This search looks for the share of Ga replaced by In at which the density of Al2Ga3Sb4As (Imm2) comes to 4.979 g/cm³, within 0.009 g/cm³. Each run uses PET-OMAD-S in UPET 0.3.1. Only the values 0, 33.3, 66.7, 83.3 and 100 % can be sampled in the calculations.

The starting point is 33.3 %. It gives 5.055 g/cm³. The value is too high. With one run, the direction is not yet known. A second run at 0 % gives 4.981 g/cm³. The value is within the tolerance. No further runs are needed. The search took two runs.